Goal: among 8 crystals of space group Cmcm that contain boron, find one with a formation energy of -0.53 eV/atom, within 0.03 eV/atom. Formation energy is calculated one candidate at a time with r2SCAN in GPAW 26.7.0. Mean nearest-neighbour distance of the candidates, from earlier calculations:

```
candidate,mean nearest-neighbour distance (Å)
TiB,2.0855
MoB,2.0810
Fe3NiB2,2.1410
NiB,1.9344
VB,2.0091
AlMoB,2.1559
NaBF4,1.5498
Re3B,2.2197
```

Guide for the selection: in earlier results for crystals of space group Cmcm that contain boron, mean nearest-neighbour distances and formation energies mostly rise together.

Run 1, AlMoB: -0.48 eV/atom. The result is above target, so Fe3NiB2, with a smaller mean nearest-neighbour distance of 2.1410 Å, is next. It gives -0.22 eV/atom. Against expectation, Fe3NiB2 lands further from the target. So mean nearest-neighbour distance is not the only factor. Result too high. Next candidate MoB, mean nearest-neighbour distance 2.0810 Å, smaller than before. Result -0.51 eV/atom. Match found after three runs: this is the crystal that was sought.